Goal: a lattice parameter b of 7.831 Å (within 0.003 Å) for SiGe (C2/c), reached by changing the pressure. Calculations were done with r2SCAN in GPAW. Only the settings 0, 0.5, 1, 1.5 and 2 GPa were available for the runs.

We started at 0 GPa, which gave 7.861 Å. Because pressure usually shortens the lattice parameters and the last result was too high, the next setting followed directly: 0.5 GPa. Its run gave 7.845 Å.

A straight line through the last two runs reached the target at about 0.94 GPa. The nearest available setting was 1 GPa, which gave 7.830 Å. That result met the target of 7.831 Å, and no further runs were made.

The runs described above are collected in the following table, in the order they were made.

| pressure (GPa) | b (Å) |
|---|---|
| 0 | 7.861 |
| 0.5 | 7.845 |
| 1 | 7.830 |